Calculations with PBEsol, run in VASP, can tell us at which pressure the maximum zone-centre phonon frequency without LO shift of PbTiO3 (cubic perovskite) comes to 493 cm⁻¹, within a tolerance of 5 cm⁻¹. It helps to keep in mind that the calculations cover just 0, 4, 8, 12 and 16 GPa, and nothing beyond these settings.

We begin at 4 GPa, which gives 520 cm⁻¹.

Since the result lies above the target and one run says nothing about the trend, a second run follows at 0 GPa. The result is 496 cm⁻¹. This result is within the tolerance, which brings the search to an end.